For LiBiI4 (Imma), the strain normal to the plane depends on the biaxial strain in the (001) plane. The search seeks a strain normal to the plane of 0.5 %, within 0.1 %. The calculations use VASP with r2SCAN. Calculations are available only at -1, -0.5, +0.5 and +1 %.

The first run, at +1 %, gives -1.0 %. The result so far was too low. Since a crystal that is stretched in a plane usually gets thinner across it, the next run used +0.5 %. It gave -0.5 %. By a linear estimate, the target lies at about -0.50 %. The run is made at -0.5 %, the nearest possible setting. It yields 0.5 %. This is close enough to the target. The search took three runs in all.